## Searching among point defects in crystals that contain molybdenum for a target change in volume per atom

Out of 13 point defects in crystals that contain molybdenum, we wanted the one whose change in volume per atom is -0.954 %, give or take 0.090 %. Each candidate was calculated in turn with PET-OMat-S+D3(BJ), using UPET.

The table below lists the distance to the site's neighbours for each candidate, as known from earlier calculations.

| candidate | crystal structure | defect | mean distance to neighbours (Å) |
|---|---|---|---|
| Mo2SeS3 | Pmm2 | Sb-doped, cell of 24 atoms | 2.75 |
| WMo3Se6S2 | Cm | Cr-doped, cell of 24 atoms | 2.40 |
| W2Mo2Se7S | Cm | 12.5% V | 2.47 |
| WMo3SeS7 | P3m1 | 16.7% Re | 2.40 |
| WMoSe4 | P-6m2 | In-doped, cell of 24 atoms | 2.69 |
| W2Mo2Se3S5 | P3m1 | As-doped, cell of 36 atoms | 2.56 |
| WMoSe3S | P3m1 | P-doped, −2% biaxial strain in the (0001) plane, cell of 24 atoms | 2.45 |
| MoTeS | Cm | Sc-doped, cell of 27 atoms | 2.75 |
| W3MoTe4Se4 | Pmm2 | 25% Bi | 2.87 |
| Mo4TeSe4S3 | Cm | Br-doped, cell of 24 atoms | 2.57 |
| WMoSe2S2 | P3m1 | I-doped, cell of 36 atoms | 2.73 |
| W2Mo3Se7S3 | Cm | Cl-doped, cell of 30 atoms | 2.47 |
| W3MoSe8 | Pmm2 | P-doped, cell of 24 atoms | 2.45 |

For point defects in crystals that contain molybdenum, earlier results suggest a trend: the distance to the site's neighbours and the change in volume per atom tend to rise together, so those with a larger distance to the site's neighbours mostly have a larger change in volume per atom. This guides which one to pick. The search begins with Sb-doped Mo2SeS3. Its change in volume per atom is 1.111 %. Too high, so the next choice is a crystal whose distance to the site's neighbours is smaller. That is P-doped WMoSe3S, at 2.45 Å, and it comes out at -0.759 %. The result is above the target. I therefore moved to a crystal with a smaller distance to the site's neighbours, namely Cr-doped WMo3Se6S2 (2.40 Å), which gives -0.911 %. This is close enough to the target of -0.954 %, so the search ends here, after three runs.